At which biaxial strain in the (10-10) plane does Mg (hcp) have a minimum optical phonon frequency of 136.63 cm⁻¹, to within 1.00 cm⁻¹? We address this with r2SCAN calculations in VASP. Only the settings -1.5, 0, +1.5 and +3 % were available for the runs.

The first run, at +1.5 %, gives 126.86 cm⁻¹. The value is too low. A single run cannot show the trend, so we also run at +3 %. That gives 116.54 cm⁻¹. Fitting a straight line to the last two runs points to about +0.1 %. We take 0 % as the nearest option. The result is 137.12 cm⁻¹. The result is within the tolerance. No further runs are needed.